### The ionisation energy across films that contain cadmium and the search for a target value

The target is an ionisation energy of 5.176 eV, within 0.030 eV, among 9 films that contain cadmium. We evaluate the candidates singly with PBE in GPAW. Before these calculations, we relax the crystal structures with LDA.

Each candidate already has a calculated band gap, shown in the table.

```
candidate           crystal structure    film  band gap (eV)
ZnCdSb3I(010)                      Cc   5.0 Å           0.87
CdHgSeS(11-20)                    R3m   8.4 Å           1.13
Cd2SeS(100)                    Pmn2_1   8.3 Å           1.80
Mg2CdHg2Te3S2(010)                 Cm   8.7 Å           1.69
ZnCd2Te2Se(010)                  Imm2   6.5 Å           1.28
MgCdTe2(11-20)                   P3m1   9.1 Å           2.19
CdTe(10-10)                  wurtzite  11.8 Å           1.34
CdO(110)                  zinc blende  10.6 Å           0.41
Mg2ZnCdO4(11-20)                 P3m1   6.6 Å           1.80
```

Earlier work on films that contain cadmium shows the ionisation energy mostly rising together with the band gap, so candidates with a larger band gap are expected to have a higher ionisation energy.

The search starts with ZnCd2Te2Se(010) and yields 5.055 eV.

The value falls short, so we move to CdTe(10-10), with a larger band gap of 1.34 eV. It returns 5.174 eV.

This crystal is the one the search looks for, so it ends here.